This search targets a volume per atom of 21.727 Å³ (within 0.030 Å³) for LiYPCl (R3m) by varying the biaxial strain in the (0001) plane. All runs use PET-MAD-S 1.6+D3(BJ) in UPET 0.3.1. Only the settings 0, +0.75, +1.5 and +2.25 % could be computed, so the answer has to be chosen from among them.

My first run, at +1.5 %, gives 22.064 Å³. At this point my result was too high. It is known that stretching a crystal usually gives it more volume, so the next setting I chose was 0 %, and it yielded 21.709 Å³. This matches the target of 21.727 Å³ within the tolerance, so I stopped the search after two runs.